### The biaxial strain in the (001) plane at which WSiGe (Pm) reaches the wanted strain normal to the plane

The question was which biaxial strain in the (001) plane brings the strain normal to the plane of WSiGe (Pm) to −0.40 %, give or take 0.09 %. I answered it with PET-OMAD-S runs in UPET. The calculations can only be done at -2, -1, +1 and +2 %, so those are the values to pick from.

The starting point was −1 %, which gave 0.46 %.

The value so far is too high. We know that a crystal that is stretched in a plane usually gets thinner across it. So I tried +1 % next. It gives −0.41 %. This lies within the tolerance of the target. The search took two runs.